## Finding the biaxial strain in the (0001) plane at which Se (P3_121) reaches a target band gap

Calculations with r2SCAN+D3(BJ) in GPAW 26.7.0 are used to find the biaxial strain in the (0001) plane at which the band gap of Se (P3_121) equals 1.278 eV to within 0.010 eV. Only the settings 0, +1, +2 and +3 % were available for the runs.

With +1 % as the first setting, the result is 1.143 eV.
This is too low, and a single run does not show which way to go, so a second run is made at 0 %. It gives 1.062 eV.
Drawing a straight line through the last two results puts the target at about +2.7 %, so the next run is at +3 %, the nearest setting available. It gives 1.284 eV.
Here the tolerance is met, and the search stops after three runs in total.